The question for WMoN2 (Pmc2_1) is at which biaxial strain in the (100) plane its density of states near the Fermi level reaches 0.389 states/eV per atom, within 0.009 states/eV per atom. We answer it with r2SCAN calculations in the unnamed code. We can run the calculation at -3, -1.5, 0, +1.5 and +3 %, but not at settings between these values.

Our first calculation was done at −3 %. It gives 0.329 states/eV per atom. The first run already used the setting at the end of the range, and its value came out too low. Only settings on one side remain, so the next run used −1.5 %, which gave 0.336 states/eV per atom. We are closer but not there yet, so we continued in the same direction to 0 %. It gives 0.346 states/eV per atom. Since the last step did not go far enough, the next setting is +3 %, further in the same direction, with a result of 0.412 states/eV per atom. A linear estimate from the two most recent runs gives about +2.0 %. The nearest available setting is +1.5 %, which yields 0.368 states/eV per atom. No available setting meets the tolerance. The neighbours +1.5 % and +3 % bracket the target of 0.389 states/eV per atom, yet both miss it. Of the two, +1.5 % comes closest with 0.368 states/eV per atom, and interpolating linearly between them puts the target near +2.2 %.